Finding the share of Ge replaced by Zr at which Si3Ge3N8 (Pm) reaches a given lattice parameter a

The task is to find the share of Ge replaced by Zr at which Si3Ge3N8 (Pm) has a lattice parameter a of 8.6122 Å, within 0.0400 Å. For this, calculations are made with PBEsol in the unnamed plane-wave code. Calculations can be run only at the following settings: 0, 33.3, 66.7 and 100 %.

The search is started at 66.7 %, where 8.5307 Å is obtained. The result is too low, but with only one run it is not known which way the setting should be changed. A second run is therefore made at 100 %, and 8.6195 Å is obtained. The difference from the target, 8.6122 Å, is now within the tolerance, so the search can be ended.